The aim here is to find the share of Sb replaced by As at which GaIn4Sb5 (Imm2) has a lattice parameter a of 4.36 Å, give or take 0.02 Å, using calculations with LDA in CP2K. Any answer has to come from a short list, since runs are available at 0, 40, 60, 80 and 100 % and nowhere in between.

At 80 %, the starting point, the result is 4.29 Å. So far the value is too low, and with a single run there is no telling which direction helps. At 40 %, the second run gives 4.41 Å.

A linear estimate from the last two runs points to roughly 57 %, so the next run is at 60 %, the nearest available, giving 4.35 Å. This falls within the tolerance of the target, and the search ends after three runs.